A search for a wanted degree of spin polarisation near the Fermi level among crystals of 5 elements

The task is to find, among 10 crystals of 5 elements, a crystal with a degree of spin polarisation near the Fermi level of 82.18 %. The tolerance is 3.00 %. The calculations use PBEsol in Quantum ESPRESSO, one candidate at a time. We already have the mean nearest-neighbour distance of each candidate from earlier calculations. The values are as follows.

```
candidate     structure  mean nearest-neighbour distance (Å)
SrCaZrVO6         F-43m                                2.092
MnAl5Co2NiPt         Pm                                2.471
KLaTaFeO6         F-43m                                2.136
MnFe5Co2NiPt         Pm                                2.429
SrMgZrVO6         F-43m                                2.082
Ba2Co2S2OF2      I4/mmm                                2.381
Ca2Fe2S2OF2      I4/mmm                                2.231
SrZrVPbO6         F-43m                                2.108
SrCaScReO6        F-43m                                2.114
SrCaScIrO6        F-43m                                2.115
```

Earlier results for crystals of 5 elements show a pattern. Those with a larger mean nearest-neighbour distance mostly have a lower degree of spin polarisation near the Fermi level. This guides our choice among them.

The first crystal tried is SrCaScReO6. The result is 22.27 %.

The result is too low. The search moves to a smaller mean nearest-neighbour distance. The next candidate is SrCaZrVO6, at 2.092 Å. It yields 83.05 %.

This crystal meets the target within the tolerance. No further candidates are needed.